Finding the pressure that gives SiGe2SnO8 (P3) a wanted lattice parameter c

We want the lattice parameter c of SiGe2SnO8 (P3) to be 9.25 Å, within 0.02 Å, and vary the pressure to get there. The calculations use PBE in VASP. The calculations are limited to 0, 5, 10 and 15 GPa, and no other settings are possible.

A first calculation at 0 GPa gives 9.37 Å.

So far the result is too high. From physics we know that pressure usually shortens the lattice parameters. Following that, the next run is at 10 GPa, which gives 9.19 Å.

The linear estimate from the last two runs is about 6.7 GPa. The nearest setting that can be used is 5 GPa. It gives 9.29 Å.

No available setting meets the tolerance. The target 9.25 Å falls between the results of the neighbouring settings 5 GPa and 10 GPa. Of these, 5 GPa comes closest, at 9.29 Å. Drawing a straight line between the two results, the target would be reached at about 7.0 GPa.

The table below lists all runs described above, in the order in which they were made.

| pressure (GPa) | c (Å) |
|---|---|
| 0 | 9.37 |
| 10 | 9.19 |
| 5 | 9.29 |